The task: find the biaxial strain in the (100) plane at which PdPtSiGe (P2_1/m) has an in-plane stress of 1.6 GPa, within 0.2 GPa. We use optB88-vdW in CP2K for each run. Pick from -1, -0.5, +0.5 and +1 %. Those are the only settings we can run.

The first try is at +0.5 %, and it gives 0.8 GPa. With the value too low, we look to what we know: more stretching needs more tensile stress. This points to +1 %, which gives 1.6 GPa. That is within the tolerance, so the search stops here.